**Matching a set value of formation energy in a screen of crystals that contain gallium**

The aim was to identify, among 9 crystals that contain gallium, a crystal whose formation energy equals -0.3096 eV/atom to within 0.0300 eV/atom. Calculations at the PET-OMAD-S level were run with UPET for one candidate at a time. For each candidate, the mean nearest-neighbour distance was determined in earlier calculations. These values are listed in the following table.

| candidate | structure | mean nearest-neighbour distance (Å) |
|---|---|---|
| YScAlGaN4 | P2/m | 2.07 |
| Ga7As3P4 | R3m | 2.37 |
| Ga6InSb7 | R3m | 2.66 |
| GaAlSb2 | F-43m | 2.65 |
| AlGaInN3 | Cc | 1.95 |
| Li3MgGa4 | P-4m2 | 2.75 |
| Al2Ga3Sb4As | R3m | 2.59 |
| Ga4InAs2P3 | Cm | 2.39 |
| AlGaS3 | R3c | 2.37 |

The selection is guided by earlier results for crystals that contain gallium, in which a larger mean nearest-neighbour distance mostly went with a higher formation energy. The calculations began with Al2Ga3Sb4As, whose formation energy came out as -0.1434 eV/atom. Since the last result was too high, a candidate with a smaller mean nearest-neighbour distance was taken. For Ga4InAs2P3 (2.39 Å), -0.3205 eV/atom was obtained. The target of -0.3096 eV/atom is thus met within the tolerance, and the search is concluded after two runs.